### Matching of a target Debye temperature within a set of crystals of space group Imm2

Among 11 crystals of space group Imm2, the one with a Debye temperature of 838.33 K, within 10.00 K, is sought. The Debye temperature is calculated for one candidate at a time with PET-OMat-S in UPET. Values of mean nearest-neighbour distance from earlier calculations are given below for all candidates.

```
candidate   mean nearest-neighbour distance (Å)
ZrHf2Ti2N5                               2.1895
Al2InAsP2                                2.4318
NbVAsP                                   2.5014
CrOsW2O12                                1.8769
Ga5As4N                                  2.2885
B7As2P3N2                                1.8704
Al7As2P3N2                               2.2273
TiVP2                                    2.4257
Hg3Te2Se                                 2.7765
CoCuRu                                   2.5350
GaIn2Sb2As                               2.6576
```

In earlier results for crystals of space group Imm2, the mean nearest-neighbour distance and the Debye temperature mostly change in opposite directions. This relation, limited to crystals of space group Imm2, served as a guide in the search.

The search is started with TiVP2, which gives 572.64 K.

This result is too low, so a crystal with a smaller mean nearest-neighbour distance is taken next: CrOsW2O12, with a mean nearest-neighbour distance of 1.8769 Å. It gives 554.30 K.

The result for CrOsW2O12 departs from the target despite the rule of thumb. Since the mean nearest-neighbour distance is evidently not all that matters, the search is continued with the remaining candidates. Since the value is too low, the search moves to a smaller mean nearest-neighbour distance. For B7As2P3N2, with 1.8704 Å, 835.34 K is obtained.

This is within the tolerance of the target, 838.33 K, and this crystal is therefore identified as the one sought. The search ended after three runs.